We search for the shear strain between [110] and [001] that brings the band gap of BP (zinc blende) to 1.052 eV within 0.010 eV, using PBEsol in GPAW 26.7.0. The available runs cover 0, +1.12, +2.25 and +3.38 % and no settings in between.

We start at 0 % and obtain 1.116 eV.

The search opens at the extreme end of the range, and the result there is too high. That leaves settings on one side only. We run +1.12 % next and obtain 1.058 eV.

That meets the target of 1.052 eV within the tolerance, and the search stops.